## Searching crystals that contain cadmium for a target mean nearest-neighbour distance

To find a mean nearest-neighbour distance of 2.62 Å within 0.02 Å among 8 crystals that contain cadmium, the candidates are calculated one by one with PBE in Quantum ESPRESSO 7.5. The candidates and their known mean atomic mass are listed in the table below.

```
candidate   structure  mean atomic mass (u)
Cd5Se3S2        I-4m2                    86
ZnCd3Se2S2       Fmm2                    78
Cd4SnTeSe4        R3m                   101
ZnCdO2           R-3m                    52
MgCdS2           P3m1                    50
CdCuS2            R3m                    60
MgCdSe2          P3m1                    74
Sr2CdGeO5        Pmm2                    49
```

The choice of candidates is guided by earlier results for crystals that contain cadmium, in which a higher mean atomic mass mostly coincides with a larger mean nearest-neighbour distance.

The search starts with CdCuS2, whose mean nearest-neighbour distance comes out as 2.36 Å. Too low a value calls for a higher mean atomic mass, so ZnCd3Se2S2 (78 u) follows. It gives 2.48 Å. From a linear estimate, the target corresponds to a mean atomic mass of about 99 u. The search continues with Cd4SnTeSe4, whose mean atomic mass of 101 u is nearest, and obtains 2.89 Å. A straight line through the last two results places the target at a mean atomic mass of about 86 u. Of the remaining candidates, Cd5Se3S2 comes closest with 86 u, and it gives 2.62 Å. The crystal therefore meets the requirement, and no further candidate is examined.